The question is which biaxial strain in the (001) plane gives Si3GeSn2N8 (Pm) a density of 4.662 g/cm³, allowing 0.009 g/cm³. It is settled by SevenNet-l3i5 calculations in SevenNet. The data cover the settings -3, -2, -1 and 0 % and no others.

The first run, at 0 %, gives 4.609 g/cm³. At this point the value is too low. From physics, stretching a crystal usually lowers its density, so −1 % comes next, with a result of 4.664 g/cm³. With that, the result lies within the tolerance, and the search stops after two runs.